Finding the pressure that gives ZrRu (CsCl type) a target Fermi velocity

Target: a Fermi velocity of 7.86 ×10⁵ m/s for ZrRu (CsCl type), within 0.02 ×10⁵ m/s. The pressure is varied. Runs use r2SCAN in the unnamed code. Runs are available only at 0, 2, 4, 6 and 8 GPa.

Run 1 at 4 GPa gives 7.66 ×10⁵ m/s. The result is too low. One point does not give a direction. So the next run is at 2 GPa, giving 7.55 ×10⁵ m/s.

The last two runs, joined by a straight line, point to about 7.6 GPa. The closest available setting is 8 GPa, which gives 7.86 ×10⁵ m/s. This is within the tolerance. The search ends.